Calculations with PET-MAD-S 1.6, performed in UPET, are used to determine the pressure at which InTlPN (R3m) attains a density of 7.292 g/cm³, within 0.020 g/cm³. The setting can take only the values 0, 1.5, 3 and 6 GPa, and no others are available for calculation.

The search begins at 0 GPa, where the result is 7.152 g/cm³.

At this stage the result was too low. It is known that pressure raises the density. Accordingly, the search moved to 1.5 GPa, where the calculated value was 7.282 g/cm³.

As this is within the tolerance of the target value, no further runs were made. The search required two runs.